The question here is which of 14 crystals of space group P6/mmm has a maximum zone-centre phonon frequency without LO shift of 261 cm⁻¹ to within 20 cm⁻¹. We calculate the maximum zone-centre phonon frequency without LO shift candidate by candidate with SevenNet-0, using SevenNet.

The following table collects the bulk modulus for each candidate, as obtained in earlier calculations.

| candidate | bulk modulus (GPa) |
|---|---|
| ThCu2H2 | 125.9 |
| SrScCu10 | 102.7 |
| ScTi6Sn6 | 85.4 |
| SrGdCu10 | 96.4 |
| SrLaCu10 | 91.1 |
| Zn4CuRu | 114.7 |
| LiGa2 | 41.0 |
| Mn3ZnGe2 | 71.4 |
| TiB2 | 256.9 |
| ThNi2H2 | 140.7 |
| CaPt6B2 | 158.6 |
| SrPt6B2 | 152.4 |
| YPt6B2 | 178.5 |
| Mn3CdGe2 | 81.6 |

Earlier work on crystals of space group P6/mmm shows that their bulk modulus and maximum zone-centre phonon frequency without LO shift mostly rise together: a higher bulk modulus tends to mean a higher maximum zone-centre phonon frequency without LO shift. This informs our choice. We begin with CaPt6B2, whose maximum zone-centre phonon frequency without LO shift comes out at 565 cm⁻¹. This is too high, so we turn to a crystal with a lower bulk modulus: SrGdCu10, whose bulk modulus is 96.4 GPa. It gives 270 cm⁻¹. The result falls within the tolerance, so this is the crystal the search was after.